# Selection by formation energy from crystals that contain tellurium

I ask which of 16 crystals that contain tellurium has a formation energy of -1.19 eV/atom, within 0.03 eV/atom, and calculate the formation energy for one candidate at a time with PET-OMAD-S+D3(BJ) in UPET. Each candidate's mean atomic mass is given below. These values are known before the search starts.

| candidate | structure | mean atomic mass (u) |
|---|---|---|
| Bi2Te3 | R-3m | 160.2 |
| In4GeSb2Te | I-42m | 112.9 |
| Mg5TeSe4 | I4/m | 56.5 |
| Cd6TeSe3S2 | P3m1 | 91.9 |
| Al2TeSe | R3m | 65.1 |
| Mo4Te2Se5S | Pm | 88.8 |
| MoTeSe | P-3m1 | 100.8 |
| ScAsTe2Se | R3m | 90.8 |
| SbAsTe2Se | R3m | 106.2 |
| MgZn5Te3S3 | P3m1 | 69.2 |
| Hg5Te2Se2S | R3m | 144.8 |
| MgZnTe2 | P3m1 | 86.2 |
| MoTeSe | Pm | 100.8 |
| Zn4TeSe2S | Pmm2 | 72.4 |
| Bi2Sb2Te2Se3S | Cm | 118.6 |
| BiSbTe2Se | C2/m | 133.0 |

Among crystals that contain tellurium, a higher mean atomic mass has mostly gone with a higher formation energy in earlier results. I let this guide which candidate to try.

For In4GeSb2Te, the first candidate, the result is -0.01 eV/atom. To bring the value down I take Mg5TeSe4, whose mean atomic mass of 56.5 u is lower. It yields -1.19 eV/atom. This crystal fits -1.19 eV/atom, and it ends the search after two runs.